I looked for the biaxial strain in the (100) plane at which Al2GaInO6 (Cm) has a minimum direct gap of 2.82 eV, allowing 0.02 eV either way, and used PBE in VASP for every run. Runs can be done at -3, -1.5, 0, +1.5 and +3 % and at no other setting.

The first run, at 0 %, gave 2.62 eV.

The value is too low, and one run alone does not show the direction. A second run at -1.5 % gave 2.73 eV.

A straight line through the last two runs reaches the target at about -2.7 %. The nearest setting available is -3 %, and it gave 2.81 eV.

Since this lies within the tolerance, no further runs were needed. The search took three runs in total.